Locating the share of Mg replaced by Ca that yields a desired density for Mg3CdI2N2 (Cmm2)

For Mg3CdI2N2 (Cmm2), we vary the share of Mg replaced by Ca until the density matches 4.387 g/cm³ to within 0.030 g/cm³, calculated with PBEsol in VASP 6.6.1. No setting other than 0, 33.3, 66.7 and 100 % can be sampled.

Starting from 33.3 %, the calculation gives 4.127 g/cm³.

Too low, but a single point leaves the direction open, so a second run follows at 66.7 %. It yields 4.067 g/cm³.

The last step went the wrong way, so 0 %, on the other side, is next. It gives 4.402 g/cm³.

The result is close enough to the target of 4.387 g/cm³, so no further runs are needed.

By interpolation, the setting for exactly 4.387 g/cm³ is about 1.8 %.

Below, the runs appear in the order in which they were made.

\begin{tabular}{lr}
\hline
share replaced (\%) & density (g/cm³) \\
\hline
33.3 & 4.127 \\
66.7 & 4.067 \\
0 & 4.402 \\
\hline
\end{tabular}